The question addressed here is what strain along [110] under uniaxial stress gives AlAs (zinc blende) a transverse strain of -0.702 %, within 0.070 %. It is answered by a sequence of optB88-vdW calculations in VASP. Calculations are available only at the following settings: -3, -1.5, +1.5 and +3 %.

The initial setting is -1.5 %, and the corresponding result is 0.358 %. So far the result is too high. It is known that a crystal that is stretched in one direction usually shrinks across it. The search therefore moves to +3 %, which yields -0.736 %.

With this result inside the tolerance, the search is complete after two runs. An interpolation between the calculated points places the exact value of -0.702 % at roughly +2.86 %.